To find the biaxial strain in the (110) plane that brings the in-plane stress of BaTiO3 (cubic perovskite) to -5.24 GPa (within 1.00 GPa), I ran a series of rigid-ion Morse calculations with LAMMPS 22 Jul 2025. The settings available are -3, -1.5, +1.5 and +3 %. No other values can be run.

I started at -3 %, which gives -11.63 GPa. The value so far is too low. Since more stretching needs more tensile stress, the next setting to try is -1.5 %, and that gives -5.50 GPa. That meets the target within the tolerance, and the search ends here.